## Looking through crystals of space group R-3m that contain tellurium for a given elastic constant C33

We're looking among 14 crystals of space group R-3m that contain tellurium for one with an elastic constant C33 of 38.2 GPa, give or take 3.0 GPa. Each candidate is calculated with PET-OMat-S in UPET, one after the other.

Earlier calculations give us the volume per atom for each candidate. They are collected here:

| candidate | volume per atom (Å³) |
|---|---|
| Mn2TeS | 19.09 |
| VAgTe2 | 24.20 |
| GdLuTe2 | 29.11 |
| Sn2TeSe | 30.20 |
| ZnSnTe2 | 28.04 |
| SmLuTe2 | 29.24 |
| TlBiTe2 | 36.62 |
| ZnPbTe2 | 29.32 |
| Al2TeN | 15.75 |
| RbBiTe2 | 39.95 |
| Ge3SnTe4 | 28.45 |
| Ga2TeS | 22.26 |
| Pb8Te4SeS3 | 31.46 |
| Ge2TeSe | 24.88 |

For crystals of space group R-3m that contain tellurium, the volume per atom and the elastic constant C33 have mostly moved in opposite directions in earlier results: a larger volume per atom, a lower elastic constant C33. That tells us where to look next.

For the first run we take Ga2TeS and get 68.9 GPa. We're over the target, so the next candidate should have a larger volume per atom. Ge3SnTe4 has 28.45 Å³, and it comes out at 61.8 GPa. Since that's too high, we look for a larger volume per atom. For Pb8Te4SeS3 the volume per atom is 31.46 Å³, and the result is 56.8 GPa. The value is above the target, so we move to TlBiTe2, with its larger volume per atom of 36.62 Å³. It gives 35.3 GPa. Since the result is within the tolerance of the target value, this is the crystal we wanted.